## Target effective electron mass among crystals that contain phosphorus

The question here is which of the 11 crystals that contain phosphorus comes to an effective electron mass of 0.402 mₑ, to within 0.020 mₑ. Calculations are done one candidate at a time, with revTPSS in VASP. Before these calculations, all geometries had been optimised using r2SCAN.

Values of band gap from earlier calculations are listed for every candidate below.

| candidate | structure | band gap (eV) |
|---|---|---|
| Ga4In4AsP7 | Pm | 0.982 |
| Al7Sb2As2P3 | R3m | 0.339 |
| In3AsP2 | Imm2 | 0.364 |
| Ca3AsPO8 | R3m | 4.763 |
| Lu2BeP2S | P-6m2 | 0.906 |
| Ge2PN3 | P2_1 | 0.920 |
| AlIn2SbP2 | I-4m2 | 0.513 |
| Ga4In4As3P5 | Amm2 | 0.682 |
| AgPO3 | R-3 | 1.202 |
| Si2PN3 | P2_1 | 2.072 |
| Y2BeP2S | P-6m2 | 1.037 |

Earlier results for crystals that contain phosphorus show that those with a larger band gap mostly have a larger effective electron mass, and this guided the choice of candidates. A first calculation for Ga4In4As3P5 returns 0.053 mₑ. To bring the value up, a candidate with a larger band gap is needed. AgPO3, whose band gap is 1.202 eV, gives 0.391 mₑ. As this is close enough to the target of 0.402 mₑ, no further crystals were examined.